**Looking through crystals that contain aluminium for a given minimum direct gap**

Among 8 crystals that contain aluminium, I searched for one with a minimum direct gap of 7.1 eV, to within 0.2 eV, calculating candidates one by one with evGW0@r2SCAN in VASP. I used structures relaxed with PBEsol as input for these calculations.

I already have the mean atomic mass for all candidates, as follows.

```
candidate    structure  mean atomic mass (u)
Al2AsP          Pmn2_1                 39.96
NbAlO4        P2_12_12                 30.65
YAl2InN4          P3m1                 39.21
Al2GaInN4         P3m1                 36.82
Al2InBN4          P3m1                 29.45
ScAl2InN4         P3m1                 33.72
Na2AlH4ClO4     P4/nmm                 14.70
AlBN2             P3m1                 16.45
```

In earlier results for crystals that contain aluminium, the mean atomic mass and the minimum direct gap mostly move in opposite directions, with a higher mean atomic mass usually meaning a smaller minimum direct gap. This guides my choice. The first candidate is Na2AlH4ClO4, and its minimum direct gap comes out as 8.3 eV. Too high, so I move to a higher mean atomic mass and pick Al2InBN4 (29.45 u). The result is 2.4 eV. Drawing a straight line through the two most recent results, the target corresponds to a mean atomic mass of roughly 17.70 u. Of the candidates left, AlBN2 (16.45 u) is nearest, and its result is 7.1 eV. I stopped here, since this crystal fits the target of 7.1 eV.